Search over the pressure for a desired band gap of CaO (rock salt)

The question here is at which pressure the band gap of CaO (rock salt) reaches 3.438 eV, within 0.006 eV. We answer it with WC calculations in FLEUR. These calculations start from structures that had previously been relaxed with PBEsol. Only the settings 0, 5, 10, 15 and 20 GPa were available for the runs.

The first run, at 5 GPa, gives 3.525 eV. Because the value lies above the target and the direction is not yet known, we add a run at 0 GPa. It yields 3.550 eV. Based on a linear estimate through the last two runs, the target should lie at about 22.4 GPa. At 20 GPa, the nearest available setting, the result is 3.436 eV. This is within the tolerance of the target, so the search ends here.